### Search over pressure for a set volume per atom of ZnF2 (rutile)

The question is which pressure brings the volume per atom of ZnF2 (rutile) to 11.260 Å³, within 0.050 Å³. Calculations with PET-MAD-S 1.6 in UPET 0.3.1 answer it. The available settings are 0, 3, 6, 9 and 12 GPa. No others can be run.

Starting at 0 GPa yields 11.527 Å³. So far the result is too high. Since pressure lowers the volume per atom, the next setting is 3 GPa. It gave 11.243 Å³.

The result lies within the tolerance. No further runs are needed. By interpolation, the setting for exactly 11.260 Å³ is about 2.82 GPa.